# Looking through crystals of space group Cmmm for a set value of Fermi velocity

We have 15 crystals of space group Cmmm and want the one whose Fermi velocity is 5.38 ×10⁵ m/s, give or take 0.20 ×10⁵ m/s. Using PBEsol in FLEUR, we compute the Fermi velocity candidate by candidate. Before these calculations, the crystal structures were relaxed with a different method, PBE. Each candidate's mean atomic mass is known in advance, and the table lists it.

| candidate | mean atomic mass (u) |
|---|---|
| CrW | 117.9 |
| NbW | 138.4 |
| TiVGe2 | 61.0 |
| ZrW | 137.5 |
| ZrHfSi2 | 81.5 |
| TiNbSi2 | 49.2 |
| TaV | 115.9 |
| HfW | 181.2 |
| TiMo | 71.9 |
| WMo | 139.9 |
| ReW | 185.0 |
| HfVSi2 | 71.4 |
| Ni3Pt | 92.8 |
| ZrVSi2 | 49.6 |
| AgRe | 147.0 |

Among crystals of space group Cmmm, a higher mean atomic mass mostly goes with a higher Fermi velocity, according to earlier results. That helps us pick the next candidate.

First up is WMo, with a Fermi velocity of 7.58 ×10⁵ m/s. Since the result is above the target, we pick TiMo, with a lower mean atomic mass of 71.9 u. Result: 4.42 ×10⁵ m/s. Drawing a straight line through the two latest results, we expect the target near a mean atomic mass of 92.6 u. We take Ni3Pt (92.8 u) and get 2.37 ×10⁵ m/s. Ni3Pt does not follow the rule of thumb, as its result lies further from the target. So the mean atomic mass alone does not settle it, and we continue. Since the result is below the target, we pick NbW, with a higher mean atomic mass of 138.4 u. Result: 7.23 ×10⁵ m/s. By a linear estimate, the target should sit at a mean atomic mass near 121.0 u. So we try CrW, whose mean atomic mass of 117.9 u is closest, and obtain 5.20 ×10⁵ m/s. That is within the tolerance, so the search is over.